For 12 crystals that contain carbon, the mean nearest-neighbour distance is calculated successively with PBE in SIESTA until one is found with a value of 2.3034 Å, within 0.0100 Å.

Each candidate's mean atomic mass has been determined previously and is shown below.

```
candidate	structure	mean atomic mass (u)
ZrHf2C3	P2/m	80.71
CaCN2	R-3m	20.03
Ta3Al2C5	C2/m	65.69
Ti2AlMoC2	P6_3mc	40.45
VMoC2	P-3m1	42.73
K4HgCS	R3m	57.29
Zr4CN3	C2/m	52.37
Zr7HfC5N3	Cm	57.45
ZrHf2C3	P2_1/m	80.71
HfVSiC	P4/mmm	67.38
Ti2Ta2CN3	Pmm2	63.96
SiC	NiAs type	20.05
```

In crystals that contain carbon, a higher mean atomic mass has usually been associated with a larger mean nearest-neighbour distance. This observation, limited to crystals that contain carbon, guides the order in which candidates are examined.

The first calculation concerns Zr7HfC5N3 and yields a mean nearest-neighbour distance of 2.3156 Å.

This result is too high, so a crystal with a lower mean atomic mass is taken next: K4HgCS, whose mean atomic mass is 57.29 u. It gives 2.7254 Å.

The result for K4HgCS moved away from the target, contrary to the rule of thumb, which shows that the mean atomic mass does not determine the outcome alone. The search continues nonetheless. Since the value exceeds the target, the search turns to a crystal with a lower mean atomic mass, namely CaCN2 (20.03 u). The result is 1.5602 Å.

Joining the last two results by a straight line indicates a mean atomic mass of roughly 43.80 u for the target. The nearest remaining candidate is VMoC2 (42.73 u), which gives 2.1468 Å.

A linear estimate from the last two results puts the target near a mean atomic mass of 48.79 u. Of the candidates still available, Zr4CN3, at 52.37 u, is closest, and its calculation yields 2.3042 Å.

With this value the search is complete, as this crystal meets the requirement.